Searching among crystals of four elements for a chosen formation energy

Among 16 crystals of four elements, I looked for one with a formation energy of −0.8832 eV/atom within 0.1000 eV/atom, calculating the formation energy with r2SCAN in GPAW for one candidate at a time. Table 1 lists the mean nearest-neighbour distance of each candidate, taken from earlier calculations.

| candidate | mean nearest-neighbour distance (Å) |
|---|---|
| Cs2KAgF6 (Fm-3m) | 2.37 |
| BaCaPd4P4 (I4/mmm) | 2.59 |
| KLaZr2O6 (I-42m) | 2.20 |
| Mg3Zn3Se4O2 (R32) | 2.27 |
| Mg3CdTe2Se2 (Pmmm) | 2.86 |
| Mg3Zn3Al4N8 (C2) | 1.94 |
| Zr2Sn2SeS7 (Cm) | 2.55 |
| HfTi3C2N2 (Pmmm) | 2.15 |
| BaSr2Zr3O9 (P4/mmm) | 2.24 |
| Li2MgGeSe4 (I-42m) | 2.44 |
| GaAgSeS (I2_12_12_1) | 2.40 |
| ZrTiTaAl5 (P4/mmm) | 2.82 |
| In3AgAs2Te2 (P-4m2) | 2.70 |
| CaZn6CdS8 (P-42m) | 2.38 |
| Sc2SiGeO7 (Cm) | 1.75 |
| Zn2CdHg2S5 (Imm2) | 2.41 |

The choice of candidates was guided by earlier results for crystals of four elements, in which a larger mean nearest-neighbour distance was mostly accompanied by a higher formation energy.

I started the search with In3AgAs2Te2, whose formation energy came out as −0.3756 eV/atom.

That is too high. Moving to a smaller mean nearest-neighbour distance, I calculated Zr2Sn2SeS7, whose mean nearest-neighbour distance is 2.55 Å, and found −1.0878 eV/atom.

Drawing a straight line through the two most recent points, I expect the target at a mean nearest-neighbour distance of roughly 2.59 Å. I therefore calculated BaCaPd4P4, whose mean nearest-neighbour distance of 2.59 Å is the closest left, and obtained −0.8149 eV/atom.

This agrees with −0.8832 eV/atom within the tolerance, so no further candidates needed to be examined.